## Tuning the ionisation energy of Zn4TeSe2S (P3m1) through the thickness of a film with (11-20) faces

We search for the thickness of a film with (11-20) faces that gives Zn4TeSe2S (P3m1) an ionisation energy of 6.24 eV within 0.03 eV. The ionisation energy is calculated with LDA in SIESTA. The structures were not relaxed with the method used here but with PBEsol. Only the settings 4, 6, 8 and 10 Å are available for calculation.

The first run, at 8 Å, gives 5.81 eV. This is below the target. Since one run gives no direction, a second is made at 4 Å. The result is 6.22 eV. The target is met within the tolerance. The search ends with this run.